This search goes through 11 crystals that contain gallium for a band gap of 0.453 eV, within 0.050 eV. PBE calculations in CP2K treat one candidate at a time. Earlier calculations give the volume per atom of each candidate:

| candidate | structure | volume per atom (Å³) |
|---|---|---|
| Sc5GaN6 | Cm | 13.27 |
| AlGa2As3 | P3m1 | 23.82 |
| GaBSb2 | P-4m2 | 24.08 |
| AlGaCu2Se4 | P-3m1 | 23.37 |
| Ga2In2SbP3 | Cm | 25.91 |
| ScAlGaInSe6 | R3 | 23.76 |
| MnCr3AlGa | P4mm | 12.31 |
| Al2Ga3As3P2 | Imm2 | 22.59 |
| GaIn2Sb2P | C2/m | 27.26 |
| Sc3GaO6 | R3 | 11.47 |
| GaIn3As4 | Amm2 | 28.37 |

Among crystals that contain gallium, a larger volume per atom has mostly gone with a smaller band gap in earlier results. The choice follows this trend.

1. For Al2Ga3As3P2, the first candidate, the band gap comes out as 1.174 eV.
2. Too high. Next comes Ga2In2SbP3, with a larger volume per atom of 25.91 Å³. Result: 0.000 eV.
3. Linear estimate: a volume per atom of about 24.63 Å³. Nearest remaining candidate: GaBSb2, at 24.08 Å³. Result: 0.000 eV.
4. Since the value is too low, ScAlGaInSe6 is tried next for its smaller volume per atom of 23.76 Å³. It gives 0.770 eV.
5. The result exceeds the target, so a crystal with a larger volume per atom follows. AlGa2As3, with 23.82 Å³, gives 0.458 eV.

The result lies within the tolerance, so this is the crystal being sought.